## Selecting a crystal with a set longitudinal speed of sound from crystals that contain lead

Task: find which of 15 crystals that contain lead has a longitudinal speed of sound of 2.2 km/s, within 0.2 km/s. The longitudinal speed of sound is calculated for one candidate at a time with PBEsol in VASP 6.6.1.

From earlier calculations, the candidates have the following values of mean nearest-neighbour distance:

\begin{tabular}{lrr}
\hline
candidate & structure & mean nearest-neighbour distance (Å) \\
\hline
SrPbSe2 & R-3m & 3.084 \\
CdPbTe2 & R-3m & 3.067 \\
CdPbSe2 & R-3m & 2.888 \\
Pb4Te3Se & Pm-3m & 3.182 \\
CsPbI3 & P4/mbm & 3.305 \\
Si5Pb & P3m1 & 2.393 \\
CdPbS2 & R-3m & 2.780 \\
Si3PbC4 & P3m1 & 1.915 \\
Pb2SeS & C2/m & 2.981 \\
HfTiPb2O6 & Fm-3m & 2.141 \\
SrTi2PbO6 & Fm-3m & 2.117 \\
CaPbO3 & R-3 & 2.187 \\
CdCu2Pb & Heusler & 2.843 \\
Sn4Pb2Te3Se3 & P2/m & 3.040 \\
NaPb3 & P4/mmm & 3.382 \\
\hline
\end{tabular}

Earlier results for crystals that contain lead indicate that those with a larger mean nearest-neighbour distance mostly have a lower longitudinal speed of sound, and the search uses this.

Starting with CdPbS2, the result is 3.9 km/s.

Too high. A candidate with a larger mean nearest-neighbour distance is next, CsPbI3 (3.305 Å), which gives 2.3 km/s.

The search stops here, since this crystal matches 2.2 km/s.